We want the pressure that brings the volume per atom of Hf2WMo3N6 (P3m1) to 10.39 Å³, with a tolerance of 0.01 Å³. To find it, we run calculations with r2SCAN in VASP 6.6.1 at several settings. Only the settings 0, 2, 4 and 6 GPa are open to us, so we work with these.

As a starting point we take 0 GPa, which gives 10.58 Å³. The value so far is too high. Since pressure lowers the volume per atom, the next setting should be 2 GPa. It gives 10.52 Å³. A linear estimate from the last two runs puts the target at roughly 6.3 GPa. The nearest setting we can use is 6 GPa, which gives 10.39 Å³. This meets the target of 10.39 Å³ within the tolerance, which took three runs in all.

Here is the complete list of runs, in the order in which they were done.

| pressure (GPa) | volume per atom (Å³) |
|---|---|
| 0 | 10.58 |
| 2 | 10.52 |
| 6 | 10.39 |